## Finding a crystal with a wanted mean nearest-neighbour distance among crystals of space group C2/m

In this example, the question is which of 11 crystals of space group C2/m has a mean nearest-neighbour distance of 2.105 Å, within 0.020 Å. We calculate the mean nearest-neighbour distance for one candidate at a time, using PBEsol in VASP 6.6.1.

We already know the mean atomic mass of all candidates. It is listed below.

| candidate | mean atomic mass (u) |
|---|---|
| Fe5Ni | 56.3 |
| LaY2Cu3O6 | 50.3 |
| AlIn2Cu3O6 | 45.3 |
| Ru3PbO8 | 53.2 |
| FeRu | 78.5 |
| Ti5CN4 | 30.7 |
| ZrTi2CrC4 | 35.9 |
| Ta3AlC4 | 77.2 |
| CaZrMn4Si4 | 46.3 |
| SiC | 20.0 |
| K2BaSnO4 | 49.8 |

What do earlier results for crystals of space group C2/m tell us? Mostly, a higher mean atomic mass goes together with a larger mean nearest-neighbour distance, and we will let this guide the choice.

1. Starting with Ta3AlC4, the calculation yields 2.176 Å.
2. That is too high, so next is a crystal with a lower mean atomic mass: Fe5Ni, at 56.3 u. It gives 2.428 Å.
3. Contrary to expectation, Fe5Ni moved the result away from the target. The mean atomic mass alone does not decide the outcome, and the search goes on. Because the result is too high, we choose Ti5CN4, whose mean atomic mass of 30.7 u is lower. Its result is 2.097 Å.

This is the crystal we were looking for, so the search is finished.